Finding the strain along [010] under uniaxial stress that gives NbWSe2S2 (Pm) a chosen uniaxial stress

For NbWSe2S2 (Pm), we need the strain along [010] under uniaxial stress at which its uniaxial stress comes to -2.9 GPa within 0.3 GPa. We find it with PBE+D3(BJ) runs in GPAW 26.7.0. The available settings are -1.5, -0.75, +0.75 and +1.5 %, and runs are limited to these.

We start at +0.75 % and obtain 1.3 GPa.

The value so far is too high. Since more stretching needs more tensile stress, the next run uses -1.5 %, which gives -2.8 GPa. This lies within the tolerance of the target, so the search ends after two runs.